At which pressure does the lattice parameter a of Hg4Sn2TeS5 (P3m1) reach 4.027 Å, within 0.002 Å? This section answers the question with r2SCAN calculations in VASP 6.6.1. Calculations are available only at 0, 0.5, 1 and 2 GPa.

Beginning at 0 GPa, the calculation returns 4.046 Å.

It is known that pressure usually shortens the lattice parameters. Given a result that is too high, the search continued with 0.5 GPa, which gave 4.037 Å.

A straight line through the last two runs reaches the target at about 1.06 GPa. The nearest available setting is 1 GPa, which gives 4.028 Å.

This meets the target 4.027 Å within the tolerance, and no further run is needed.